Matching a target formation energy among crystals that contain aluminium

The aim is to find, among 9 crystals that contain aluminium, one with a formation energy of -0.3392 eV/atom, to within 0.0200 eV/atom. Candidates are calculated one after another with PET-MAD-S 1.6, using UPET 0.3.1.

Here are the mean nearest-neighbour distances of all candidates, taken from earlier calculations.

| candidate | structure | mean nearest-neighbour distance (Å) |
|---|---|---|
| AlInSbAs | Pm | 2.58 |
| Al3Ga2P4N | Imm2 | 2.20 |
| AlGa6P7 | R3m | 2.36 |
| AlGaTeS2 | Pmm2 | 2.35 |
| TiAl2Ag | P4/mmm | 2.81 |
| MgAl | Fd-3m | 2.98 |
| AlGa2Sb2P | P3m1 | 2.51 |
| Al5As2P3 | Imm2 | 2.39 |
| Al2Ga2Bi2SbP | C2 | 2.53 |

To choose among the candidates, we use what earlier results show for crystals that contain aluminium: a larger mean nearest-neighbour distance mostly comes with a higher formation energy.

1. Candidate 1 is TiAl2Ag. The calculation gives -0.2579 eV/atom.
2. Above the target. Next is AlInSbAs, with a mean nearest-neighbour distance of 2.58 Å, which is smaller. The calculation gives -0.3256 eV/atom.

The result is within the tolerance. This is the crystal we were searching for.